This section seeks the pressure for which LuH2 (fluorite) attains a Fermi velocity of 7.300 ×10⁵ m/s, allowing a deviation of 0.008 ×10⁵ m/s. The Fermi velocity is calculated with PBEsol using FLEUR MaX-R8.1. Runs were possible at 0, 2, 4 and 8 GPa only, and the discussion below is confined to these settings.

Beginning at 0 GPa, the first run returns 7.204 ×10⁵ m/s. The value obtained at the extreme setting used first is too low. This leaves only the settings on one side to be examined, beginning with 4 GPa, for which the calculation gives 7.295 ×10⁵ m/s. As this value is within the tolerance of the target, the search is concluded, having required two runs in total.